**Tuning the electron affinity of GaSe (single layer) by biaxial strain in its plane**

The task is to find the biaxial strain in its plane that brings the electron affinity of GaSe (single layer) to 3.96 eV within 0.03 eV. To this end, calculations were performed with AM05 in SIESTA. Runs are possible at -1.2, 0, +1.2 and +2.4 % and at no other settings.

The initial run was made at 0 % and produced 3.73 eV. The value falls short of the target, but from one run it cannot be told which way to go. A second calculation at -1.2 % was carried out for this reason and yielded 3.49 eV. On a straight-line estimate through the last two results, the target lies at about +1.2 %. The next run was therefore made at +1.2 %, the nearest possible setting, and gave 3.96 eV. The search is therefore complete, having required three runs in total.